Sought: which of 12 sheets that contain germanium has an ionisation energy of 6.10 eV, within 0.10 eV. The ionisation energy is calculated with r2SCAN+D3(BJ) in VASP 6.6.1, one candidate at a time. Known band gap of the candidates, from previous calculations:

| candidate | form | band gap (eV) |
|---|---|---|
| GeAsSe | 2 layers | 2.096 |
| Ge3Sb2O9 | single layer | 4.711 |
| GeSn2S6 | single layer | 1.648 |
| GeSn3Se8 | single layer | 0.727 |
| La2GeBr2 | single layer | 0.672 |
| GeSnSe4 | 2 layers | 0.339 |
| CdGeBr6 | single layer | 1.905 |
| CrGeTe3 | 2 layers | 0.616 |
| Ge2CO2 | 2 layers | 2.115 |
| TiGeTe6 | 2 layers | 0.511 |
| GeP | single layer | 1.992 |
| ZnGeCl6 | single layer | 3.122 |

Previous results for sheets that contain germanium indicate that a larger band gap mostly comes with a higher ionisation energy. Candidates were chosen with this in mind. The first candidate is CdGeBr6, with an ionisation energy of 7.29 eV. The result is too high, so a crystal with a smaller band gap is taken next: TiGeTe6, with 0.511 eV. It gives 4.89 eV. A linear estimate from the last two results places the target near a band gap of 1.214 eV. The closest remaining candidate, GeSn2S6 at 1.648 eV, gives 6.95 eV. From a straight line through the two latest results, a band gap of about 1.179 eV is expected to meet the target. GeSn3Se8, with 0.727 eV, is nearest among the remaining ones. Result: 6.18 eV. This crystal meets the target. The search was completed in four runs.